BaClF (half-Heusler): search over pressure for a target band gap

Question for this entry: at which pressure does the band gap of BaClF (half-Heusler) come to 6.862 eV (within 0.020 eV)? I answer it with r2SCAN runs in Quantum ESPRESSO. I used structures relaxed beforehand with LDA. The settings open to me are 0, 2, 4 and 8 GPa, and nothing else.

Run 1 at 0 GPa: 6.708 eV.

My starting point was already at the end of the range, and the result there was too low. That leaves only one direction to go, so the next run was 2 GPa, which gave 6.863 eV.

Close enough to 6.862 eV. Search done.